Goal: find among 11 crystals that contain zirconium a crystal whose formation energy is -2.0618 eV/atom, within 0.1000 eV/atom. Each candidate was calculated separately with PBEsol in GPAW. Earlier calculations had given the volume per atom for every candidate, as shown in the following table.

| candidate | structure | volume per atom (Å³) |
|---|---|---|
| PbZrO3 | P4mm | 14.328 |
| Zr4GeBi7 | Pm | 24.905 |
| SrZrAl2O6 | R32 | 10.235 |
| Zr2TiTaSi8 | C222 | 15.127 |
| Sr3Sc2ZrO9 | P-3m1 | 13.768 |
| ZrW3Si5 | Cm | 14.811 |
| ZrSi | Cmcm | 17.233 |
| ZrVP | Pnma | 14.927 |
| Zr2TiPb3O9 | P3m1 | 13.676 |
| ZrVN2 | P4/mmm | 10.365 |
| ZrTi2Ge3O9 | P4/mmm | 12.154 |

Earlier results had shown that, for crystals that contain zirconium, the volume per atom and formation energy mostly rise together, a larger volume per atom going with a higher formation energy. This informed the choice.

For ZrVP, the first candidate, the result was -1.2172 eV/atom. The value was above the target. We moved to a smaller volume per atom and took ZrTi2Ge3O9 (12.154 Å³), which gave -2.0495 eV/atom. So this was the crystal in question, found after two runs.